## ZnAu2SiS4 (I-42m): band gap controlled by pressure

At which pressure does ZnAu2SiS4 (I-42m) attain a band gap of 0.860 eV, to within 0.010 eV? This was determined from r2SCAN calculations performed with the unnamed plane-wave code. Calculations are available only at the following settings: 0, 2, 4 and 6 GPa.

At 0 GPa, the calculation gives 0.773 eV. A value below the target at the limiting setting restricted the search to the settings on the opposite side. Accordingly, 2 GPa was chosen for the second run, and it gave 0.857 eV. The result is within the tolerance, so no further runs were required.